### Tuning the mean nearest-neighbour distance of CdI2 (single layer) by biaxial strain in its plane

Sought: the biaxial strain in its plane at which CdI2 (single layer) has a mean nearest-neighbour distance of 2.981 Å, within 0.001 Å. Calculated with PBEsol in ABINIT. Calculations can be run at 0, +0.75, +1.5 and +2.25 % only.

First run at +1.5 %: 2.988 Å.

The current value is too high. It is known that stretching a crystal usually moves its atoms apart. The next setting is therefore 0 %, giving 2.974 Å.

The last two runs, joined by a straight line, put the target at about +0.75 %. The run at +0.75 %, nearest available, gives 2.981 Å.

That is close enough to the target, so the search stops here.

For reference, the complete sequence of runs is tabulated below.

| strain (%) | mean nearest-neighbour distance (Å) |
|---|---|
| 1.5 | 2.988 |
| 0 | 2.974 |
| 0.75 | 2.981 |